The target was a density of 14.95 g/cm³ for YNi5 (P6/mmm), within 0.40 g/cm³, reached by varying the share of Ni replaced by Pt. The calculations used PET-OMat-S in UPET 0.3.1. Runs were possible only at 0, 60, 80 and 100 %.

Run 1 was made at 60 % and gave 13.33 g/cm³. One run below the target left the direction open, so the next was made at 100 %. It gave 16.03 g/cm³. The last two results, joined by a straight line, pointed to about 84 %. The nearest setting was 80 %, which gave 14.81 g/cm³. That met the target of 14.95 g/cm³ within the tolerance, which closed the search.

For reference, each run is listed below in order of execution.

```
share replaced (%)  density (g/cm³)
60                            13.33
100                           16.03
80                            14.81
```